For ZrHfO4 (P-4m2), the biaxial strain in the (001) plane that gives a minimum direct gap of 3.99 eV within 0.03 eV is determined with PBEsol, using CP2K 2026.2. Only the settings -2, -1, 0, +1 and +2 % are available for runs.

At 0 %, a value of 4.43 eV is obtained in the first run.

The value lies above the target. To establish the direction, a further run is made at -1 %, which gives 4.50 eV.

The search is reversed after a step in the wrong direction, and +1 % is calculated next, giving 4.20 eV.

A linear estimate from the last two runs places the target at about +2.4 %. The run is made at +2 %, the nearest available setting, and gives 3.98 eV.

The result is close enough to 3.99 eV, so the search is ended. In total, four runs were made.